The biaxial strain in the plane normal to [111] needed for a chosen volume per atom in InSb (zinc blende)

The question is at which biaxial strain in the plane normal to [111] the volume per atom of InSb (zinc blende) reaches 34.17 Å³, within 0.06 Å³. We answer it with r2SCAN calculations in the unnamed plane-wave code. The settings we can actually compute are -2.5, -2.08, -1.67, -1.25, -0.42 and 0 %, and no others.

We start at 0 % and get 35.23 Å³. We are too high at the moment. We know that stretching a crystal usually gives it more volume. That points to -1.25 %, which gives 34.60 Å³. Fit a straight line to the last two results and the target lands at roughly -2.10 %. At -2.08 %, the nearest setting, we get 34.19 Å³. That is inside the tolerance. No further runs are needed.